The target here is a formation energy of -1.2314 eV/atom for LiAg3O2 (Ibam), accepted within 0.0200 eV/atom. Runs at different values of the share of Ag replaced by Na are calculated with MACE-MPA-0 in MACE until one meets it. The set of settings for which runs can be carried out is fixed to 0, 33.3, 66.7, 83.3 and 100 %.

The first run, at 66.7 %, gives -1.1057 eV/atom. The value so far is too high, but one run gives no direction. A second run at 33.3 % gives -0.9218 eV/atom.

A straight line through the last two runs reaches the target at about 90 %. The nearest available setting is 83.3 %, which gives -1.1828 eV/atom. A linear estimate from the last two results places the target near 93 %. The next run is therefore at 100 %, the closest setting available, and it gives -1.2239 eV/atom. That is close enough to the target of -1.2314 eV/atom, and the search stops after four runs.

The table below lists every run described above, in the order in which it was made.

```
share replaced (%)  formation energy (eV/atom)
66.7                                   -1.1057
33.3                                   -0.9218
83.3                                   -1.1828
100                                    -1.2239
```